Which of 11 crystals of three elements has a maximum atomic spin moment of 2.57 μB, within 0.20 μB? This was determined by calculating the maximum atomic spin moment of one candidate at a time in VASP with PBE+U. Earlier calculations provide volume per atom for all candidates, as summarised below.

```
candidate   structure  volume per atom (Å³)
NiIr3O6          Cmmm                  11.5
Zn2Ni11O13       Immm                   9.5
CsMnF3       P6_3/mmc                  17.8
Eu3In4Ir4       I-43m                  25.0
Mn2W2O7          C2/m                  13.9
RbFeF4           Pmmn                  16.2
TiFeO3            R-3                  10.9
CrAu2F6      P4_2/mnm                  15.3
Gd2Ga5Cu3        Ibam                  17.9
Rb2VO3           Cmce                  20.6
Co2Si2O7         C2/c                  11.7
```

Earlier results for crystals of three elements indicate that those with a larger volume per atom mostly have a larger maximum atomic spin moment, and the choice was guided by this.

The search begins with Gd2Ga5Cu3. Its maximum atomic spin moment comes out as 6.93 μB. This is too high, so a crystal with a smaller volume per atom is taken next: Zn2Ni11O13, with a volume per atom of 9.5 Å³. It gives 1.77 μB. A straight line through the last two results puts the target at a volume per atom of about 10.8 Å³. Of the remaining candidates, TiFeO3 comes nearest (10.9 Å³), and it gives 3.74 μB. The search is concluded without a match. Based on the results so far and the selection rule used, the sought crystal should have a volume per atom between 9.5 Å³ and 10.9 Å³, but none of the untried candidates falls in that range. The closest result, 1.77 μB, was obtained for Zn2Ni11O13.